Among 11 crystals of space group P4/mmm, the task is to find one with a shear modulus of 160 GPa, within 6 GPa. The shear modulus is calculated with PET-OMAD-S in UPET, one candidate at a time.

Previous calculations provide the volume per atom for all candidates, summarised here.

| candidate | volume per atom (Å³) |
|---|---|
| Pt8SiGe3 | 16.1 |
| Y6GaPbB2 | 24.3 |
| CaCdF4 | 13.2 |
| TiNbC2 | 10.5 |
| Ti2NbRu3 | 14.5 |
| RbKBr2 | 37.8 |
| Mg2AsH | 16.0 |
| PtWMo2 | 15.2 |
| Ge2Sn2TeSe3 | 25.2 |
| LiCu | 12.3 |
| Hf2CN | 11.8 |

Since earlier results for crystals of space group P4/mmm mostly pair a larger volume per atom with a lower shear modulus, the volume per atom of each candidate serves as a guide to its shear modulus. Starting with Ge2Sn2TeSe3, the calculated shear modulus is 24 GPa. Since the value is too low, the next choice is TiNbC2, with a smaller volume per atom of 10.5 Å³. The result is 159 GPa. This crystal meets the requirement, and the search ends here.